Locating a wanted band gap among crystals that contain fluorine

The task is to find, among 12 crystals that contain fluorine, the one with a band gap of 1.836 eV within 0.100 eV. Calculations with LDA in VASP 6.6.1 treat the candidates one by one.

Each candidate already has a calculated formation energy from earlier work, listed here:

| candidate | structure | formation energy (eV/atom) |
|---|---|---|
| Sc2BrNF2 | P-6m2 | −2.837 |
| CdNiF4 | P4/mmm | −1.869 |
| LiF | zinc blende | −3.138 |
| VOF | R-3m | −2.659 |
| Cs2Al2Br3F3 | R3m | −2.276 |
| Cd2HgF6 | Immm | −2.112 |
| MgCdPF | P-6m2 | −1.194 |
| K2WSnF12 | Cmmm | −2.845 |
| Cs2Tl2Br3F3 | R3m | −1.879 |
| CdCoF4 | P4/mmm | −1.996 |
| RbNaPb2F6 | P4/mmm | −2.491 |
| NaPF4 | R-3m | −2.267 |

Earlier results for crystals that contain fluorine show that those with a higher formation energy mostly have a smaller band gap. This guides the choice of candidates.

1. Starting with CdNiF4, the search obtains 0.000 eV.
2. The value is too low, so Cs2Al2Br3F3, with a lower formation energy of −2.276 eV/atom, comes next and gives 2.441 eV.
3. The last two results, joined by a straight line, point to a formation energy of about −2.175 eV/atom. Cd2HgF6 (−2.112 eV/atom) lies nearest and gives 1.812 eV.

This matches the target of 1.836 eV, and the search ends after three runs.